Control of the maximum zone-centre phonon frequency without LO shift of ZnHg3Te4 (P-4m2) through the biaxial strain in the (001) plane

I searched for the biaxial strain in the (001) plane at which the calculated maximum zone-centre phonon frequency without LO shift of ZnHg3Te4 (P-4m2) equals 168.1 cm⁻¹ within 0.6 cm⁻¹. All runs used PET-OMAD-S in UPET 0.3.1. I could run the calculations only at the following settings: -1.2, 0, +1.2 and +2.4 %.

The starting point was 0 %, where the value came out as 172.4 cm⁻¹.
The value was too high. Since one run alone does not indicate the direction, a second run followed at −1.2 %, giving 176.3 cm⁻¹.
According to a linear estimate, the target lies at about +1.3 %. The run at +1.2 %, as close to this as the settings allow, gave 168.3 cm⁻¹.
The result meets the target of 168.1 cm⁻¹ within the tolerance, which ended the search after three runs.

I list the runs here in the order in which they were performed.

\begin{tabular}{lr}
\hline
strain (\%) & max. phonon at Γ, no LO shift (cm⁻¹) \\
\hline
0 & 172.4 \\
-1.2 & 176.3 \\
1.2 & 168.3 \\
\hline
\end{tabular}